For GeBi2Te2S2 (Imm2), the pressure is changed until the mean nearest-neighbour distance is 2.6503 Å, within 0.0004 Å. All runs are done with r2SCAN in the unnamed code. Only the values 0, 2, 4 and 6 GPa can be sampled in the calculations.

We start at 0 GPa. The result is 2.6513 Å.

The last value was too high. It is known that pressure usually brings the atoms closer together. This points to 4 GPa as the next setting. The run gave 2.6456 Å.

Since the target falls between the values at 0 GPa and 4 GPa, the next run is at 2 GPa. It gives 2.6503 Å.

At 2 GPa, the value is 2.6503 Å. This meets the target of 2.6503 Å. The search took three runs.